A volume per atom of 13.611 Å³, within 0.300 Å³, is looked for among 11 crystals of space group C2/m. Candidates are calculated singly with SevenNet-l3i5 in SevenNet 0.13.0.

The mean atomic mass is already known for each candidate and is listed below.

```
candidate   mean atomic mass (u)
Sr2HfTiN4                  57.20
Y6ScAlN8                   44.84
NbW3Si6Ge2                 79.85
FeCo2Se4                   69.94
Sr2TaRuO6                  55.33
Na2AlGaO4                  25.84
Cu2P2O7                    27.37
Nb2Se5                     82.95
LaInAu2O4                  88.96
Cr2Mo2C3                   47.42
W2Mo5                     121.06
```

Among crystals of space group C2/m, a higher mean atomic mass has mostly been found together with a larger volume per atom in earlier results. The choice of the next candidate was guided by this.

For Na2AlGaO4, the first candidate, a volume per atom of 10.231 Å³ is calculated. Too low a value is found, so the search moves to a higher mean atomic mass. For Y6ScAlN8, with 44.84 u, 13.688 Å³ is obtained. The target of 13.611 Å³ is met within the tolerance, so this crystal is the one that was looked for.